The aim is to identify, among 10 crystals that contain molybdenum, one whose minimum direct gap equals 1.519 eV within 0.030 eV. Each candidate is calculated separately in SIESTA 5.4.2 using vdW-DF-cx. All structures used here were previously relaxed with PBE+D3(BJ).

For all candidates, the mean atomic mass is available in advance, as shown below.

| candidate | structure | mean atomic mass (u) |
|---|---|---|
| WMo3Te2Se3S3 | Pm | 88.33 |
| WMoSeS3 | Cm | 75.82 |
| WMoSe2S2 | P3m1 | 83.64 |
| MoSeS | P-3m1 | 68.99 |
| WMo3Se4S4 | Pm | 76.32 |
| W2MoS6 | Cm | 72.89 |
| WMoTeS3 | P3m1 | 83.93 |
| W3MoS8 | Imm2 | 75.33 |
| WMoS4 | C2/m | 68.01 |
| W3MoSe5S3 | P3m1 | 94.88 |

In earlier results for crystals that contain molybdenum, those with a higher mean atomic mass have, for the most part, a smaller minimum direct gap. The selection of candidates takes this into account.

W3MoSe5S3 is taken as the starting candidate, and its minimum direct gap is found to be 1.118 eV. Too low. The search turns to WMoTeS3, whose mean atomic mass of 83.93 u is lower, and finds 0.847 eV. For WMoTeS3 the value moved in the wrong direction. This indicates that the mean atomic mass does not fully determine the result, and the search goes on. With the value too low, WMoS4 is chosen next for its lower mean atomic mass of 68.01 u. The calculation returns 1.599 eV. A linear estimate from the two most recent results places the target near a mean atomic mass of 69.70 u. The closest remaining candidate is MoSeS (68.99 u), which yields 1.601 eV. The calculation for MoSeS does not follow the rule of thumb, as the result moves away from the target. Other factors besides the mean atomic mass therefore play a part, and further candidates are examined. With the value too high, W2MoS6 is chosen next for its higher mean atomic mass of 72.89 u. The calculation returns 1.517 eV. The deviation from the target is within the tolerance, which identifies this crystal as the one sought.